### Progress on adjusting share of Ni replaced by Ag to bring the shear modulus of MgNiSb (half-Heusler) to a target value

At which share of Ni replaced by Ag does MgNiSb (half-Heusler) reach a shear modulus of 38.8 GPa, within 1.0 GPa? We settle this with PBEsol calculations done in VASP 6.6.1. The calculations can be done at 0, 25, 50 and 100 % and at no other settings.

The first run, at 0 %, gives 45.5 GPa.

The first run already used the setting at the end of the range, and its value came out too high. Only settings on one side remain, so the next run used 50 %, which gave 38.5 GPa.

That meets the target of 38.8 GPa within the tolerance, which ends the search after two runs.